The isotropic strain giving SiC (wurtzite) a minimum direct gap of 3.81 eV (within 0.01 eV) is sought. Each run uses PBE in the unnamed code. Runs are available only at 0, +0.6, +1.2, +1.8, +2.4 and +3 %.

Run 1, at 0 %: 3.94 eV. Result of the first run is above the target. That run already sat at the limit of the range, so the search can only move one way. +1.8 % gives 3.84 eV.

From a linear fit to the last two runs, target near +2.34 %. Closest setting +2.4 % gives 3.81 eV. The result is close enough to 3.81 eV. Search ends.

The runs so far are listed below in chronological order.

```
strain (%)  minimum direct gap (eV)
0                              3.94
1.8                            3.84
2.4                            3.81
```